Consider 10 crystals of space group Cmcm. Using PBEsol in VASP, we calculate the Young's modulus candidate by candidate until one reaches 26.3 GPa within 6.0 GPa. From earlier calculations we have the mean nearest-neighbour distance for each candidate. These values are shown below.

```
candidate  mean nearest-neighbour distance (Å)
Na2SnO3                                  2.068
CsKCl2                                   3.117
CoRh                                     2.412
LaPt                                     3.004
BaPd                                     3.020
CsNaCl2                                  2.902
TiAl2                                    2.722
Al3Sb2As                                 2.696
HfNi                                     2.604
CaSi                                     2.742
```

For crystals of space group Cmcm, earlier results indicate that mean nearest-neighbour distance and Young's modulus mostly run against each other. A larger mean nearest-neighbour distance tends to mean a smaller value of Young's modulus, and we let this steer the search. Beginning with Al3Sb2As, we find 60.6 GPa. Since the result is too high, we choose CsNaCl2, whose mean nearest-neighbour distance of 2.902 Å is larger. The calculation gives 25.0 GPa. This crystal is therefore the one we were looking for.